The question addressed is which of 11 crystals of space group Cm that contain oxygen reaches a minimum direct gap of 0.971 eV, within 0.060 eV. The minimum direct gap is obtained candidate by candidate from PBE+D3(BJ) calculations in GPAW.

As a basis for the selection, the table lists the previously known mean atomic mass of each candidate.

```
candidate   mean atomic mass (u)
ZnSn7O8                     64.0
ZnSn5O6                     62.9
ZnSnO2                      54.0
Bi4TeSe4O                  129.5
MgSnO2                      43.8
AlGa3O6                     33.2
Ta2BiPS4O4                  66.2
CdSnO2                      65.8
MgSn5O6                     59.5
CdSn5O6                     66.8
WMoO4                       57.3
```

The choice of candidates is guided by earlier results for crystals of space group Cm that contain oxygen, in which a higher mean atomic mass mostly accompanies a smaller minimum direct gap.

For CdSnO2, the first candidate, the minimum direct gap comes out as 0.878 eV. As the result falls short of the target, the next candidate should have a lower mean atomic mass. ZnSn7O8, at 64.0 u, is chosen and yields 0.963 eV. The search among the crystals is therefore complete, with this crystal meeting the target of 0.971 eV.